Candidates among films with (100) faces for a wanted ionisation energy

I looked for an ionisation energy of 6.353 eV, within 0.070 eV, among 8 films with (100) faces. Each candidate was calculated in turn, using r2SCAN in GPAW.

The table lists the band gap of every candidate. These values come from earlier calculations.

| candidate | crystal structure | film | band gap (eV) |
|---|---|---|---|
| BaClF(100) | P4/nmm | 10.9 Å | 5.64 |
| Mg5Te3Se2(100) | C2/m | 13.7 Å | 1.80 |
| SiGe4(100) | C2/m | 17.2 Å, H-capped | 1.01 |
| Al2O3(100) | C2/m | 17.4 Å | 5.28 |
| Sn3TeSe2(100) | Immm | 4.4 Å | 0.93 |
| Si2Ge3Sn(100) | I-4m2 | 8.1 Å, H-capped | 1.07 |
| Cd3SeS2(100) | Imm2 | 8.4 Å | 1.96 |
| Cd2TeSe(100) | Pmn2_1 | 4.4 Å | 2.59 |

I chose by band gap. In earlier results for films with (100) faces, crystals with a larger band gap mostly have a higher ionisation energy.

Si2Ge3Sn(100) came first, with a result of 4.470 eV. The value was too low, so the next candidate needed a larger band gap. BaClF(100) has 5.64 eV. Its result was 6.305 eV. BaClF(100) hits the target at 6.305 eV, after two runs.